Finding a wanted maximum zone-centre phonon frequency without LO shift among crystals that contain lead

I sought, among 12 crystals that contain lead, a crystal with a maximum zone-centre phonon frequency without LO shift of 757 cm⁻¹ within 20 cm⁻¹. The maximum zone-centre phonon frequency without LO shift was computed with MACE-MPA-0 in MACE, one candidate at a time. The table below gives the mean atomic mass of every candidate, which was known before the search began.

```
candidate    structure  mean atomic mass (u)
SrTa2PbO6       P4/mmm                    75
Pb6C5             C2/m                   118
TaPb2BiO6          R-3                    90
Sr2NbPbO6         I4/m                    57
HgPb4Te5          C2/m                   167
Si3Sn4Pb9         P3m1                   151
CaTi2PbO6         Cmcm                    44
Ge2Sn2Pb3C3       P3m1                   104
CdPb6Te5Se2        R3m                   154
Mn6GePbC2       P4/mmm                    63
SrZr2PbO6         Pmm2                    57
SrAl2PbO6         Imm2                    44
```

My choice is guided by earlier results for crystals that contain lead, in which those with a higher mean atomic mass mostly show a lower maximum zone-centre phonon frequency without LO shift. The first candidate is Si3Sn4Pb9, with a maximum zone-centre phonon frequency without LO shift of 265 cm⁻¹. This is too low, so I turned to a crystal with a lower mean atomic mass: Sr2NbPbO6, whose mean atomic mass is 57 u. It gives 696 cm⁻¹. The result is below the target. Moving to a lower mean atomic mass, I took CaTi2PbO6, at 44 u, which gives 767 cm⁻¹. This is the crystal I was looking for, so the search ends here, after three runs.